## VMoGe4 (Cmme): tuning the shear modulus through the share of Ge replaced by Si

The question is this. At which share of Ge replaced by Si does the shear modulus of VMoGe4 (Cmme) reach 156 GPa, within 1 GPa? Calculations with PBEsol in the unnamed plane-wave code will answer it. Calculations are available only at the following settings: 0, 25, 50 and 87.5 %.

At 25 %, the starting point, the value is 137 GPa. The result lies too low. A single run cannot tell us the direction. A second run at 87.5 % gives 155 GPa. This lies within the tolerance of the target, so the search ends.